The question was at which biaxial strain in the (100) plane the mean nearest-neighbour distance of ScPb2SbO6 (P4/mmm) comes to 2.1890 Å, within 0.0006 Å. We answered it with PBE calculations in the unnamed code. The accessible settings are restricted to 0, +1.2, +2.4 and +3.6 %.

A first calculation at 0 % yielded 2.1813 Å. So far the result is too low. It is known that stretching a crystal usually moves its atoms apart. The search therefore moves to +1.2 %. There the value is 2.1849 Å. A linear estimate from the last two runs places the target near +2.6 %. We used the nearest available setting, +2.4 %, and obtained 2.1890 Å. This meets the tolerance. In total, the search required three runs.